The task is to find, among 13 crystals of two elements, a crystal whose elastic constant C33 is 544.08 GPa, within 20.00 GPa. Each candidate is calculated in turn with optB88-vdW as implemented in VASP 6.6.1.

The volume per atom of each candidate is known from earlier calculations and is listed in the following table.

| candidate | structure | volume per atom (Å³) |
|---|---|---|
| InMo3 | P4/mmm | 17.24 |
| CdI2 | R-3m | 36.69 |
| SiC | wurtzite | 10.51 |
| CS2 | rutile | 25.98 |
| CO2 | rutile | 13.71 |
| AlNi | R-3m | 12.57 |
| Se2C | rutile | 30.06 |
| Ta3In | P4/mmm | 18.97 |
| NbMo2 | I4/mmm | 16.53 |
| AlN | P-6m2 | 12.22 |
| CdBr2 | R-3m | 29.40 |
| SiSn | wurtzite | 28.06 |
| SnO2 | rutile | 12.48 |

Earlier results for crystals of two elements show that those with a larger volume per atom mostly have a lower elastic constant C33. This tendency guides the choice among the candidates.

We start with CdI2, which gives 23.68 GPa. Because this is too low, the search moves to AlN, a crystal with a smaller volume per atom of 12.22 Å³. Its result is 34.06 GPa. Since the result is too low, the next candidate should have a smaller volume per atom. We choose SiC, with 10.51 Å³, and obtain 538.58 GPa. With this result, the crystal sought has been found, after three runs in total.